Aim: find the strain along [0001] under uniaxial stress at which Mg2SiSnO6 (R3) has a volume per atom of 10.104 Å³, within 0.010 Å³. Calculations with MACE-MPA-0+D3(BJ) in MACE. The calculations can be done at 0, +1.2, +2.4 and +3.6 % and at no other settings.

Run 1, at +2.4 %, gives 10.276 Å³. With the value too high, 0 % is taken next, since stretching a crystal usually gives it more volume. Obtained: 10.108 Å³. The target was 10.104 Å³, and this result is within tolerance. Done.